**Finding the strain along [110] under uniaxial stress that gives GaCuSe2 (I-42d) a target uniaxial stress**

We look for the strain along [110] under uniaxial stress at which GaCuSe2 (I-42d) has a uniaxial stress of 0.4 GPa, within 0.1 GPa, using PBEsol calculations in the unnamed code. Calculations are available only at the following settings: -1, -0.5, +0.5 and +1 %.

At -1 %, the result is -0.9 GPa.

The value so far is too low. Since more stretching needs more tensile stress, the next run moves to +0.5 %, which gives 0.4 GPa.

This lies within the tolerance of the target, so the search ends after two runs.